We seek, among 14 crystals that contain zirconium, one whose mean nearest-neighbour distance is 2.8038 Å within 0.0300 Å, calculating the mean nearest-neighbour distance of one candidate at a time with rSCAN in GPAW.

The mean atomic mass of each candidate is already known:

| candidate | mean atomic mass (u) |
|---|---|
| ZrRu (CsCl type) | 96.15 |
| ZrNiGe2 (Pmn2_1) | 73.79 |
| Ba2ZrHfO6 (P4/mmm) | 64.04 |
| ZrOs (CsCl type) | 140.73 |
| ZrH2 (fluorite) | 31.08 |
| ZrN (NiAs type) | 52.62 |
| ZrGa5Co (P4/mmm) | 71.25 |
| BaZrO3 (cubic perovskite) | 55.31 |
| ZrHfO4 (I-4m2) | 55.62 |
| ZrHfSe4 (I-4m2) | 97.60 |
| ZrO2 (P4_2/nmc) | 41.07 |
| ZrSe2 (fluorite) | 83.06 |
| SrZrAl2O6 (I-42m) | 32.88 |
| ZrNi2 (cubic Laves) | 69.54 |

Earlier results for crystals that contain zirconium show that those with a higher mean atomic mass mostly have a larger mean nearest-neighbour distance. This guides the choice among the candidates. Starting with ZrGa5Co, the mean nearest-neighbour distance comes out as 2.5466 Å. Since the last result is too low, the next candidate has a higher mean atomic mass: ZrRu, at 96.15 u, giving 2.8188 Å. The result matches the target 2.8038 Å, so this is the crystal looked for. The search stops after two runs.